Search for the share of Ge replaced by C that brings the lattice parameter b of Si3Ge5Sn2 (C2) to 5.7619 Å, within 0.0100 Å. The values are calculated with PBEsol in VASP. The set of possible settings is fixed. It consists of 0, 6.67, 10 and 20 %.

A first calculation at 6.67 % yields 5.6815 Å. A second run is needed to find the direction, since the value is too low. At 20 % it gives 5.5396 Å. The last step went the wrong way. The next run is at 0 %, on the other side. It gives 5.7603 Å. That meets the tolerance, and the search stops after three runs.